## Finding the pressure that gives ZnSe (zinc blende) a chosen minimum direct gap

My aim was to find the pressure for which the minimum direct gap of ZnSe (zinc blende) comes to 2.53 eV with an accuracy of 0.01 eV. I did this with G0W0@PBE in VASP 6.6.1. All structures were taken from an earlier relaxation with PBEsol. Only 0, 0.5, 1 and 2 GPa could be used as settings in my runs.

My first run, at 0 GPa, gave 2.39 eV. I began with the extreme setting, but the value it gave was too low. All remaining settings lay on one side of it. With 0.5 GPa I obtained 2.42 eV.

A linear estimate from the last two runs put the target at about 2.33 GPa. I could not use that value exactly, so I ran 2 GPa instead and obtained 2.53 eV. The result is within the tolerance, which ended the search after three runs.